**Screening crystals of four elements for a given maximum zone-centre phonon frequency without LO shift**

Problem: which of 11 crystals of four elements has a maximum zone-centre phonon frequency without LO shift of 723.3 cm⁻¹ within 20.0 cm⁻¹? The maximum zone-centre phonon frequency without LO shift is calculated one candidate at a time with PET-MAD-S 1.6 in UPET. The mean nearest-neighbour distance of each candidate is known from earlier calculations and is listed below.

\begin{tabular}{lr}
\hline
candidate & mean nearest-neighbour distance (Å) \\
\hline
Hf2Mo2CN3 (P-6m2) & 2.223 \\
La2BrNF2 (P-6m2) & 2.539 \\
Y2AlIn3N6 (Amm2) & 2.184 \\
HfPbSb2S2 (P4mm) & 2.719 \\
Hf2NbVN4 (P-6m2) & 2.182 \\
La2VMoN4 (P-6m2) & 2.245 \\
ZrSi2Ge3N8 (C2) & 1.775 \\
YScAl2N4 (P2/m) & 2.141 \\
ScAl2InN4 (R-3m) & 2.121 \\
Mg2Cu2AsP (P-6m2) & 2.486 \\
YW6P4Cl4 (P-1) & 2.498 \\
\hline
\end{tabular}

Rule from earlier results, limited to crystals of four elements: a larger mean nearest-neighbour distance mostly goes with a lower maximum zone-centre phonon frequency without LO shift. This rule guides the choice.

The first run, on La2BrNF2, yields 475.1 cm⁻¹.

The result falls short of the target. The next candidate has a smaller mean nearest-neighbour distance: Hf2Mo2CN3 (2.223 Å), giving 570.8 cm⁻¹.

Too low. Next: ScAl2InN4, with a smaller mean nearest-neighbour distance (2.121 Å). Result: 750.1 cm⁻¹.

A linear estimate gives about 2.136 Å for the mean nearest-neighbour distance required. Among the candidates not yet calculated, YScAl2N4 is closest at 2.141 Å. Its result is 719.6 cm⁻¹.

With this result the crystal matches the target of 723.3 cm⁻¹ within the tolerance, and the search stops.